This entry searches 11 films that contain yttrium for a surface energy of 1.7 J/m². A deviation of 0.1 J/m² is accepted. Each candidate is calculated in turn with LDA in the unnamed plane-wave code.

The following table shows the mean nearest-neighbour distance for each candidate. The values come from earlier calculations.

| candidate | crystal structure | film | mean nearest-neighbour distance (Å) |
|---|---|---|---|
| YTaC2(10-10) | R-3m | 5.6 Å | 2.09 |
| NaYAsBr(11-20) | R3m | 4.1 Å | 2.72 |
| YB6(111) | Pm-3m | 11.7 Å | 1.78 |
| YP(001) | rock salt | 8.4 Å | 2.74 |
| Y2ScInN4(11-20) | R-3m | 6.7 Å | 2.13 |
| YIr2Si2(100) | I4/mmm | 8.0 Å | 2.47 |
| YSc2In2N5(010) | Imm2 | 6.9 Å | 2.24 |
| LaYO3(11-20) | P-3m1 | 5.6 Å | 2.21 |
| Y4Te4SeS(100) | Imm2 | 8.9 Å | 2.79 |
| YBiTeO2(100) | I4mm | 7.8 Å | 2.33 |
| La2YScO6(010) | Cm | 7.5 Å | 2.10 |

This search draws on earlier results for films that contain yttrium. In those, the surface energy was mostly lower when the mean nearest-neighbour distance was larger. The next candidate is chosen accordingly.

For LaYO3(11-20), the first candidate, the surface energy is 1.5 J/m². The result falls short. Next comes La2YScO6(010), with a smaller mean nearest-neighbour distance of 2.10 Å. The calculation gives 1.0 J/m². The calculation for La2YScO6(010) did not bring the target closer. Clearly the mean nearest-neighbour distance does not decide alone. The search continues. A result that is too low calls for a smaller mean nearest-neighbour distance. The candidate YB6(111) has 1.78 Å. It yields 1.7 J/m². The crystal matches the target within the tolerance. No further candidates are needed.